### Share of K replaced by Na as a handle on the volume per atom of K3CoF6 (Fm-3m)

We look for the share of K replaced by Na at which K3CoF6 (Fm-3m) has a volume per atom of 13.415 Å³, within 0.200 Å³, using PBEsol in GPAW. We can run the calculations at 0, 33.3, 66.7 and 100 %, and at no other settings.

Our first run is at 0 %. It yields 16.623 Å³.

Since the first run already used a setting at the edge of the range and gave too high a value, only one direction is left. The run with 66.7 % gives 16.106 Å³.

That moved toward the target but not far enough. The next run, at 100 %, gives 13.387 Å³.

That is within the tolerance, which ends the search after three runs.